Locating the biaxial strain in the (0001) plane that yields the required effective electron mass in La2Te2S (R-3m)

To find the biaxial strain in the (0001) plane giving La2Te2S (R-3m) an effective electron mass of 0.58 mₑ (tolerance 0.01 mₑ), a series of HSE06+D3 calculations was carried out in VASP 6.6.1. Runs can be carried out at -3, -1.5, 0, +1.5 and +3 %, and nowhere in between.

The search begins at 0 %, which gives 0.53 mₑ. This is too low, and a single run does not show which way to move, so a second run is made at −1.5 %. It gives 0.48 mₑ.

A straight line through the last two runs reaches the target at about +1.5 %. The nearest available setting is +1.5 %, which gives 0.58 mₑ. That is close enough to the target of 0.58 mₑ, and the search stops after three runs.